## Tuning the maximum atomic spin moment of MnGa4 (Im-3m) by biaxial strain in the (001) plane

At which biaxial strain in the (001) plane does the maximum atomic spin moment of MnGa4 (Im-3m) reach 1.509 μB, within 0.009 μB? This is determined by calculations with PBE in CP2K. The crystal structures had been relaxed beforehand with PBEsol. Runs are possible only at the following settings: -1.2, 0, +1.2 and +2.4 %.

At 0 %, 1.388 μB is obtained. Too low, but one run does not show which way to go. At +1.2 %, 1.448 μB is obtained. The last two runs, joined by a straight line, put the target near +2.4 %. At +2.4 %, the nearest available setting, 1.514 μB is obtained. This falls within the tolerance, so no further settings were tried.

A record of all runs, in chronological order, is given below.

```
strain (%)  max. spin moment of an atom (μB)
0                                      1.388
1.2                                    1.448
2.4                                    1.514
```